### Among crystals of space group P-42m: a crystal with a target Grüneisen parameter

For 11 crystals of space group P-42m, a Grüneisen parameter of 0.41 is sought, within 0.01. One candidate at a time is calculated, using PET-OMAD-S in UPET. Values of shear modulus from earlier calculations are available for all candidates. They are shown here.

```
candidate   shear modulus (GPa)
Ga4SbAs2P                 37.38
Al2GaInN4                 87.16
Ag2HgI4                    4.95
AlGaIn2As4                28.77
In4SbAs2P                 24.32
AlGaIn2N4                 75.69
AlGa2InP4                 38.35
AlGa2InAs4                32.28
Al2GaInP4                 37.99
Al4SbAs2P                 35.03
Cu2HgI4                    9.20
```

The choice is guided by earlier results for crystals of space group P-42m. In these, a higher shear modulus mostly went with a larger Grüneisen parameter.

A first calculation is made for Cu2HgI4. It gives 0.15.

Too low a value is found. Next comes AlGa2InP4, whose shear modulus is higher, at 38.35 GPa. The result is 0.54.

A straight line through the last two results puts the target at a shear modulus of about 28.63 GPa. Of the crystals left, AlGaIn2As4 comes nearest, with 28.77 GPa. It gives 0.45.

By a linear estimate, a shear modulus of about 24.51 GPa is needed. The closest remaining candidate is In4SbAs2P (24.32 GPa). The result is 0.41.

This crystal meets the requirement. The search is finished after four runs.